The question addressed here is which pressure yields an electron mean free path at 300 K of 10.74 nm for VB2 (P6/mmm), within 0.10 nm. It is answered by r2SCAN calculations in the unnamed plane-wave code. Runs are possible at 0, 5, 10 and 15 GPa only, and no other settings were considered.

The initial run is performed at 5 GPa and gives 10.11 nm. With the value too low and the direction of change not yet known, a second setting, 15 GPa, is tried. This gives 11.45 nm. Assuming a linear dependence between the last two points, the target would be reached at about 9.7 GPa. At 10 GPa, the nearest setting available, 10.78 nm is obtained. Since the deviation from 10.74 nm is within the tolerance, this setting was accepted and the search was terminated after three runs.